The task is to find which of 14 crystals of space group P3m1 has a minimum direct gap of 2.00 eV, within 0.10 eV. We calculate the minimum direct gap one candidate at a time with PBE in VASP 6.6.1.

The mean atomic mass is known beforehand for each candidate:

| candidate | mean atomic mass (u) |
|---|---|
| ScAlO3 | 23.99 |
| AlGa4AsN6 | 38.74 |
| Ga3AlN4 | 36.52 |
| Mg2Cd4TeS5 | 65.51 |
| MgPbS2 | 73.91 |
| YAl2Ga3N6 | 36.34 |
| ScInAsN | 62.18 |
| Zn2GeO3 | 41.90 |
| ZnHgSeS | 94.25 |
| ZnGeO2 | 42.50 |
| Si3Sn2C5 | 38.17 |
| ScGa2B3N6 | 25.07 |
| SrLiLaZr3O9 | 43.41 |
| HfSi2C3 | 45.12 |

Within crystals of space group P3m1, a higher mean atomic mass mostly means a smaller minimum direct gap, as earlier results show. This trend steers the selection. We start with ScGa2B3N6, which gives 2.46 eV. Above target. Next comes YAl2Ga3N6, with a higher mean atomic mass (36.34 u), and the result is 1.95 eV. That value meets the target, which identifies this crystal and ends the search.